For GeBiSbSe4 (I-4m2), the pressure is sought at which the volume per atom equals 24.5 Å³ within a tolerance of 0.1 Å³. The calculations use PBEsol in VASP. At settings other than 0, 2, 4 and 8 GPa, no runs could be done.

A first run is made at 0 GPa. It gives 26.0 Å³. It is known that pressure lowers the volume per atom. With the current value too high, the search therefore moves to 2 GPa, where the result is 25.2 Å³. Drawing a straight line through the two most recent results gives an estimate of about 3.7 GPa. At the nearest available setting, 4 GPa, the value is 24.5 Å³. The deviation from the target is now within the tolerance, and the search is concluded.